The search covers 9 crystals that contain platinum, with the goal of a maximum atomic spin moment of 2.09 μB within 0.08 μB. One candidate at a time is calculated with PBE, run in the unnamed code.

Previous calculations supply the density of states near the Fermi level of all candidates, as shown in the table below.

```
candidate          DOS within 0.2 eV of the Fermi level (states/eV per atom)
FeCoPt2 (F-43m)                                                          1.0
Fe2NiPt (P2/m)                                                           0.9
TiAl2Pt (Heusler)                                                        0.7
CoNi6Pt (P4/mmm)                                                         1.5
Fe2PdPt (Pmmm)                                                           0.7
MnPt (CsCl type)                                                         0.6
GdMgHgPt (F-43m)                                                         0.6
MnFe2Pt (Pmm2)                                                           0.8
CoAgPdPt (Pmmm)                                                          1.2
```

Among crystals that contain platinum, a higher density of states near the Fermi level has mostly gone together with a smaller maximum atomic spin moment in earlier results, and the search uses this as a guide.

Starting with MnFe2Pt, we obtain 3.34 μB.

The value is above the target. The next candidate therefore has a higher density of states near the Fermi level: FeCoPt2, at 1.0 states/eV per atom, gives 3.04 μB.

The result lies above the target, so the next choice is CoAgPdPt, with a higher density of states near the Fermi level of 1.2 states/eV per atom. This gives 2.12 μB.

This is the crystal the search was looking for, so no further candidates need to be checked.